**Finding the biaxial strain in its plane that gives Mo2SeS3 (single layer) a chosen effective electron mass**

For Mo2SeS3 (single layer), the effective electron mass should reach 0.446 mₑ, within 0.005 mₑ. The biaxial strain in its plane needed is found with GLLB-SC in GPAW. These calculations use structures previously relaxed with PBEsol. Calculations are available only at 0, +0.5, +1 and +2 %.

The search starts at 0 %, which gives 0.505 mₑ. At the first setting, which lies at one end of those available, the value is too high. It follows that the next candidate is +1 %. This run gives 0.447 mₑ. That is close enough to 0.446 mₑ. The search needed two runs in all.